We searched 11 crystals of space group C2/m for a formation energy of -1.812 eV/atom within 0.080 eV/atom, calculating one candidate at a time with PBE in CP2K 2026.2.

The mean nearest-neighbour distance of each candidate is known from earlier calculations and listed below.

\begin{tabular}{lr}
\hline
candidate & mean nearest-neighbour distance (Å) \\
\hline
Hf4ZnPt & 2.89 \\
LaYRu4As4 & 2.60 \\
ZrHf4O10 & 2.18 \\
NaAg4Br5 & 2.94 \\
Sc5GaN6 & 2.23 \\
Mn5O8 & 1.91 \\
Lu2Pb2O7 & 2.10 \\
MgV2O6 & 1.75 \\
CrMo3N2 & 2.04 \\
Sc5AlN6 & 2.19 \\
Pb5SeS4 & 3.01 \\
\hline
\end{tabular}

The choice is guided by earlier results for crystals of space group C2/m: where the mean nearest-neighbour distance is larger, the formation energy is mostly higher.

For ZrHf4O10, the first candidate, the result is -3.505 eV/atom. Below the target, hence NaAg4Br5 next, whose mean nearest-neighbour distance of 2.94 Å is larger. Result: -0.715 eV/atom. A straight line through the last two results puts the target at a mean nearest-neighbour distance of about 2.64 Å. Closest among those left is LaYRu4As4 (2.60 Å), which gives -0.688 eV/atom. LaYRu4As4 took the value further from the target despite its mean nearest-neighbour distance, so the rule of thumb has limits here. We continue. Since the value is too high, we pick Sc5AlN6 with its smaller mean nearest-neighbour distance (2.19 Å) and obtain -1.824 eV/atom. That is within tolerance. This crystal is the one looked for, and the search ends.